**Using biaxial strain in the (100) plane to adjust the maximum zone-centre phonon frequency without LO shift of MgSiO3 (C2/m)**

Calculations with rigid-ion Morse in LAMMPS 22 Jul 2025 are used to answer one question: at which biaxial strain in the (100) plane does MgSiO3 (C2/m) reach a maximum zone-centre phonon frequency without LO shift of 948 cm⁻¹, within 4 cm⁻¹? Not every setting can be computed. The runs are limited to -3, -1.5, 0, +1.5 and +3 %.

The search begins at +1.5 %, and this run gives 903 cm⁻¹. The result is too low, but one point alone does not show the direction. A second run at 0 % gives 924 cm⁻¹.

The last two runs define a straight line. It meets the target at about -1.7 %, so we take the nearest setting, -1.5 %. The result is 946 cm⁻¹. This meets the target of 948 cm⁻¹ within the tolerance. The search took three runs.